**Finding the pressure that gives Bi2TeO6 (Cmce) a chosen minimum direct gap**

In this part I wanted to find out at which pressure the minimum direct gap of Bi2TeO6 (Cmce) reaches 1.52 eV, within 0.01 eV. To answer this I ran calculations with PBEsol in VASP. The settings available to me were 0, 3, 6 and 9 GPa, and no others.

My first run, at 3 GPa, gave 1.40 eV. The first result was too low. To see which direction would bring it up, I also calculated at 9 GPa and got 1.52 eV. Because this result is within the tolerance of the target, I did not need any further runs.